The question addressed here is at which biaxial strain in the (010) plane the minimum direct gap of ZnBeTeSe (Pmm2) reaches 2.32 eV, within 0.02 eV. It is answered by DD-r2SCANH+SOC calculations in the unnamed plane-wave code. The calculations were performed on structures relaxed beforehand with r2SCAN. The set of settings at which runs are possible is limited to -3, -2, -1 and 0 %.

The first run, at 0 %, gives 2.56 eV.

The search began at an extreme of the available settings. The value obtained there was too high, which leaves only settings on one side. Of these, -1 % is taken next and gives 2.46 eV.

The straight line through the two most recent results meets the target at roughly -2.4 %. At -2 %, the nearest setting that can be used, the calculation gives 2.33 eV.

The result is within the tolerance, so the search is complete after three runs.

For reference, the runs described above are tabulated below in the sequence in which they were carried out.

```
strain (%),minimum direct gap (eV)
0,2.56
-1,2.46
-2,2.33
```